The goal is a crystal with a density of 8.068 g/cm³, within 0.100 g/cm³, from among 9 crystals that contain iron. Each candidate is computed separately using r2SCAN+rVV10 in VASP.

The table gives the known mean atomic mass for every candidate.

| candidate | mean atomic mass (u) |
|---|---|
| FeS2 (Pnnm) | 39.99 |
| Fe3Pd (Cu3Au type) | 68.49 |
| VFeO3 (R3c) | 30.96 |
| FeO4 (C2/c) | 23.97 |
| FeCoSe2 (P-4m2) | 68.18 |
| V2FeMo (Heusler) | 63.42 |
| Nb3V3Fe2 (R3m) | 67.90 |
| BiFeO3 (P4mm) | 62.56 |
| FePSe3 (R-3) | 64.75 |

Earlier results for crystals that contain iron show that those with a higher mean atomic mass mostly have a higher density. This guides the choice.

For the first candidate, FeS2, the calculated density is 4.967 g/cm³.

A value below the target calls for a higher mean atomic mass. The choice is Fe3Pd, whose mean atomic mass is 68.49 u, and its result is 8.829 g/cm³.

The last two results, taken on a straight line, point to a mean atomic mass near 62.87 u. The next candidate is therefore BiFeO3, at 62.56 u, which gives 8.026 g/cm³.

This crystal is the one sought, and the search ends.